# Share of N replaced by C needed to reach a target lattice parameter b in Sc2AlN3 (P2/m)

The task is to find the share of N replaced by C at which Sc2AlN3 (P2/m) has a lattice parameter b of 3.129 Å, to within 0.001 Å. The calculations use SevenNet-l3i5 in SevenNet 0.13.0. The data set covers the settings 0, 4.17, 8.33 and 16.67 % and no others.

At 8.33 %, the starting point, the result is 3.123 Å.
The value falls short of the target, but from one run the direction cannot be known. A second run at 4.17 % gives 3.118 Å.
The last two results, joined by a straight line, reach the target at about 13.3 %. Taking the nearest available setting, 16.67 %, gives 3.129 Å.
This is within the tolerance, so the search ends here.